For BaZrSeO2 (P4/mmm) we set out to find the pressure at which its band gap reaches 2.94 eV, within 0.02 eV, by calculation with HSE06@PBE in GPAW. Structural relaxation had already been carried out with PBEsol before these values were calculated. The set of settings we were able to run comprises 0, 2.5, 5 and 10 GPa and nothing else.

The first run, at 0 GPa, gave 3.06 eV.

After the first run, made at an extreme of the range, came out too high, the direction of the search was fixed, and the following run at 2.5 GPa produced 2.94 eV. This lies within the tolerance, so the search ended here after two runs.